The task is to find the biaxial strain in the (001) plane that brings the volume per atom of CuBr (zinc blende) to 21.909 Å³, within 0.008 Å³, using PET-OMAD-S in UPET. Before guessing, remember that the setting can only be 0, +1, +2 and +3 %, because those are the runs we are able to do.

Our first run is at +1 %, and it returns 21.868 Å³. We are too low at this point. The physics helps here: stretching a crystal usually gives it more volume. So we move to +2 %, and that gives 21.913 Å³. That is within the tolerance, so we stop. To get exactly 21.909 Å³, interpolation between the runs suggests about +1.91 %.